For Y4P2Se3 (P-43m), we look for the share of Se replaced by S that brings the mean nearest-neighbour distance to 2.73 Å, within 0.01 Å. Each run uses PBE in GPAW. The settings we can actually compute are 0, 33.3, 66.7 and 100 %, and that is the full list.

At 100 %, our first calculation gives 2.68 Å.
Starting at an end of the range, we get a value that is too low. That leaves one direction to search in. 33.3 % comes next and gives 2.73 Å.
We now hit 2.73 Å within the tolerance, which finishes the search after two runs.